# Search for a target band gap among crystals of space group Fm-3m

Which of 14 crystals of space group Fm-3m has a band gap of 7.49 eV, to within 0.30 eV? The band gap is obtained candidate by candidate from PBEsol+D3 calculations in SIESTA.

From earlier calculations, the candidates have the following values of volume per atom.

```
candidate,volume per atom (Å³)
Cs2SnI6,40.850
Ca6GeSnO2,20.740
Li3Sb,16.561
Rb2SnCl6,28.361
Ag2SiF6,12.000
Cs2AgSbCl6,28.794
Rb2AlAuF6,15.483
Rb2SnF6,17.881
Rb2KAlF6,15.923
K2SiF6,13.828
NaAsF6,16.762
Rb2SnBr6,33.070
Ba2BiSbO6,15.809
K2AgSbCl6,27.723
```

In earlier work on crystals of space group Fm-3m, crystals with a larger volume per atom were mostly found to have a smaller band gap. The search uses this tendency to select candidates.

The search begins with Rb2KAlF6, whose band gap comes out as 6.74 eV. This is too low, so a crystal with a smaller volume per atom is taken next: K2SiF6, whose volume per atom is 13.828 Å³. It gives 7.68 eV. This crystal thus meets the target of 7.49 eV within the tolerance and ends the search after two runs.